# The pressure at which CaF2 (fluorite) reaches a chosen mean nearest-neighbour distance

The task was to determine the pressure that brings the mean nearest-neighbour distance of CaF2 (fluorite) to 2.3283 Å within 0.0040 Å. I used LAK in VASP for this. Please keep in mind that the runs are restricted to 0, 4, 8 and 16 GPa.

The calculation at 0 GPa, the first of the series, gave 2.3548 Å. With the result too high, I relied on the fact that pressure usually brings the atoms closer together. That points towards 4 GPa, which gave 2.3274 Å. With this result the target is met within the tolerance, after two runs.